Problem: which of the 9 crystals of space group P4/mmm has a shear modulus of 52.68 GPa, to within 3.00 GPa? The shear modulus is calculated with PET-OMat-S in UPET, one candidate at a time. We begin with the mean nearest-neighbour distance of each candidate, known from earlier calculations.

| candidate | mean nearest-neighbour distance (Å) |
|---|---|
| HfCrN2 | 2.1819 |
| Pb4TeSe2S | 3.0472 |
| CoPdSi4 | 2.3540 |
| Mn2NiAu | 2.5991 |
| TaNbSi2 | 2.5812 |
| TiRu2Mo | 2.6462 |
| TiNbAl2Co4 | 2.5510 |
| NbCo6Mo | 2.5256 |
| ZnPd | 2.6712 |

Earlier results suggest that, for crystals of space group P4/mmm, a larger mean nearest-neighbour distance usually comes with a lower shear modulus, so we choose accordingly.

Starting with TiNbAl2Co4, the calculated shear modulus is 108.33 GPa. The value is too high. Moving to a larger mean nearest-neighbour distance, Pb4TeSe2S (3.0472 Å) gives 20.16 GPa. The result is too low, so a crystal with a smaller mean nearest-neighbour distance comes next: ZnPd, with a mean nearest-neighbour distance of 2.6712 Å. It gives 51.28 GPa. This is the crystal we were looking for, so the search ends here.